The target is a volume per atom of 12.48 Å³ (within 0.03 Å³) for CaCuO2 (P4/mmm). Calculations with PBE in SIESTA 5.4.2 locate the required biaxial strain in the (100) plane. Runs are available at -1, 0, +1 and +2 % and at no intermediate values.

Initially, at 0 %, the value is 12.13 Å³. At this stage the result is too low. It is known that stretching a crystal usually gives it more volume. The search therefore moves to +2 %, which yields 12.48 Å³. This lies within the tolerance of the target, so the search ends after two runs.